## Reaching a target maximum zone-centre phonon frequency without LO shift in GeO2 (rutile) through the shear strain between [100] and [001]

Runs with PBE in CP2K were used to locate the shear strain between [100] and [001] at which the maximum zone-centre phonon frequency without LO shift of GeO2 (rutile) equals 775.04 cm⁻¹ to within 0.50 cm⁻¹. The set of possible settings is fixed: 0, +2.25, +4.5 and +6.75 %.

Starting at +4.5 %, the result is 768.59 cm⁻¹.

Too low, and one result says nothing about the direction. The next run, at +6.75 %, gives 775.12 cm⁻¹. With this result inside the tolerance, the search is complete after two runs.